# A target formation energy among crystals of four elements

The target is a formation energy of -1.14 eV/atom, within 0.10 eV/atom, and the candidates are 17 crystals of four elements. Calculations with PBEsol in GPAW 26.7.0 are run for one of them at a time.

For each candidate the mean nearest-neighbour distance is known from earlier calculations, and the values are as follows.

| candidate | structure | mean nearest-neighbour distance (Å) |
|---|---|---|
| CsNaSnF6 | P3m1 | 2.1285 |
| YTiAl2O6 | P4/mmm | 1.9627 |
| Ba2SnPbO6 | P4/mmm | 2.2478 |
| Mg2AlCuS4 | I-42m | 2.3176 |
| FeNiBP | Pm | 2.0513 |
| Ti3MoSi3Ge | Pm | 2.5492 |
| Ba2ZrSnO6 | Fm-3m | 2.2428 |
| Sr2CaWO6 | Fm-3m | 2.1428 |
| CaTi2ZnO6 | P4/mmm | 2.0641 |
| Ba3SrNb2O9 | P-3m1 | 2.1574 |
| Ge4P2IBr | Cm | 2.6314 |
| SnPb2Se2S | Immm | 2.9493 |
| Fe2Co2Ni7Cu | P-4m2 | 2.4404 |
| CuAgSnSe3 | Cm | 2.4482 |
| GeSnSb4Te8 | Cm | 2.8740 |
| Rb2KScF6 | I4/m | 2.2365 |
| BaAl2SnO6 | R32 | 1.9983 |

We are guided by earlier results for crystals of four elements, in which those with a larger mean nearest-neighbour distance mostly show a higher formation energy. For Ba2ZrSnO6, the first candidate, the formation energy is -2.87 eV/atom. The result falls short of the target. Next comes Ge4P2IBr, with a larger mean nearest-neighbour distance of 2.6314 Å, and it gives -0.09 eV/atom. The straight line through the two most recent results meets the target at a mean nearest-neighbour distance near 2.4846 Å. So CuAgSnSe3 is next, at 2.4482 Å, and it gives -0.23 eV/atom. Too high. The next candidate, Mg2AlCuS4, has a smaller mean nearest-neighbour distance of 2.3176 Å and gives -1.12 eV/atom. So this is the crystal in question, and no further candidates need to be checked.